# Target mean nearest-neighbour distance of AlGaIn2Sb4 (P-4m2): scan over strain along [001] under uniaxial stress

The aim was to find the strain along [001] under uniaxial stress at which the mean nearest-neighbour distance of AlGaIn2Sb4 (P-4m2) reached 2.7252 Å, within 0.0005 Å. This was answered with r2SCAN calculations in VASP. The set of settings was fixed in advance at 0, +1, +2 and +3 %, so runs could be made at these values only.

The run at 0 % came first and gave 2.7218 Å. So far the value had been too low. It is known that stretching a crystal usually moves its atoms apart. On that basis +2 % was chosen next, and it gave 2.7282 Å.

From the last two runs, a linear estimate pointed to about +1.1 %. At +1 %, the nearest setting available, the result was 2.7252 Å. This was within the tolerance, and the search ended after three runs.